**A search over share of Te replaced by Se for a target bulk modulus in MgGa2Te4 (I-4)**

For MgGa2Te4 (I-4), we look for the share of Te replaced by Se that gives a bulk modulus of 29.6 GPa, accepting a deviation of 0.4 GPa. The runs are done with the unnamed code at the r2SCAN level. Each run must use one of the settings 0, 25, 50, 75 and 100 %. Other settings are not available.

We begin with 50 %, which yields 34.1 GPa. This is too high, and one point alone does not tell us which way to move. The second run, at 0 %, gives 29.6 GPa. Since this value is within the tolerance, we stop here, after two runs.